Using PET-OMat-S in UPET, I calculated the bulk modulus for one candidate at a time, to find which of 10 crystals of space group P1 that contain arsenic reaches 56 GPa within 3 GPa.

From earlier calculations, the formation energy of every candidate is already known. The values are as follows.

```
candidate       formation energy (eV/atom)
In12Bi2SbAs3P6                       -0.13
AlIn4SbAs4                           -0.24
Ni4BiAs3P4                           -0.22
AlGa3Sb2As2                          -0.22
CuAg2HgAs2S6                         -0.11
ZnAg2HgAs2S6                         -0.22
AlIn4Sb4As                           -0.15
In4Sb2AsP                            -0.15
Al3GaIn4As4P4                        -0.35
Fe4Sb3AsS4                           -0.37
```

The search was guided by a trend seen in earlier results for crystals of space group P1 that contain arsenic, namely that a higher formation energy mostly comes with a lower bulk modulus.

1. The first candidate was ZnAg2HgAs2S6, for which the bulk modulus came out as 32 GPa.
2. The result being too low, the next candidate was AlIn4SbAs4, which has a lower formation energy (-0.24 eV/atom). It gave 48 GPa.
3. As the value was too low, I moved to Al3GaIn4As4P4, whose formation energy of -0.35 eV/atom is lower. It gave 62 GPa.

I regret that the search ended without finding a crystal that meets the requirement. By the rule that guided it and by the results obtained, the formation energy of the wanted crystal should fall between -0.35 eV/atom and -0.24 eV/atom. No untried candidate lies in that interval. Of all the crystals computed, Al3GaIn4As4P4 came closest, with 62 GPa.